### Finding a crystal with a chosen band gap among crystals of space group P2

This search goes through 11 crystals of space group P2 to find one with a band gap of 5.1 eV within 0.2 eV. The calculations use r2SCAN in VASP, one crystal at a time. Earlier calculations provide the mean nearest-neighbour distance for every candidate, as summarised below.

| candidate | mean nearest-neighbour distance (Å) |
|---|---|
| MgCdMo2O8 | 1.873 |
| LaLuTaNbO8 | 1.985 |
| SiGe3O8 | 1.821 |
| La2TaNbO8 | 2.001 |
| ZnCdW2O8 | 1.893 |
| W5Mo3 | 2.739 |
| Mg3ZnBe2Cd2S8 | 2.299 |
| AlCuMo2S8 | 2.335 |
| AlGa5SbAs5 | 2.473 |
| Si4GeSn3 | 2.487 |
| HfSiGeO6 | 1.689 |

The choice of candidates is guided by earlier results for crystals of space group P2, in which a larger mean nearest-neighbour distance mostly came with a smaller band gap. A first calculation, for LaLuTaNbO8, yields 4.0 eV. The result lies below the target. We therefore move to a smaller mean nearest-neighbour distance and calculate SiGe3O8 (1.821 Å), which yields 3.4 eV. For SiGe3O8 the value moved the wrong way, which shows that the mean nearest-neighbour distance is not the only factor. The search continues from here. Since the value is too low, the next candidate is HfSiGeO6, with a smaller mean nearest-neighbour distance of 1.689 Å. Its result is 5.1 eV. Since this is within the tolerance of the target, no further crystals need to be examined.